The transverse speed of sound we want: a search through crystals of three elements

You want to know which of 9 crystals of three elements comes to a transverse speed of sound of 2.18 km/s, give or take 0.07 km/s. I work through them one at a time with r2SCAN in VASP. The table below lists the volume per atom of each candidate from earlier calculations.

| candidate | structure | volume per atom (Å³) |
|---|---|---|
| Pd3PtS4 | Fmmm | 18.8 |
| HfPN3 | Amm2 | 14.1 |
| Al6SbAs5 | P3m1 | 23.9 |
| CsPbI3 | Cmcm | 47.0 |
| Th2AsP | P4/mmm | 23.4 |
| Cd4TeS3 | P3m1 | 27.7 |
| AlIn2Sb3 | C222_1 | 33.2 |
| Y4As2S3 | P-6m2 | 25.6 |
| WSO2 | P4/mmm | 17.0 |

Earlier results for crystals of three elements show that those with a larger volume per atom mostly have a lower transverse speed of sound, and I use that to guide the choice.

First comes WSO2. Its transverse speed of sound is 4.02 km/s.

That is too high, so I take a crystal with a larger volume per atom next: AlIn2Sb3, whose volume per atom is 33.2 Å³. It gives 2.22 km/s.

This lies within the tolerance, so the search ends with this crystal after two runs.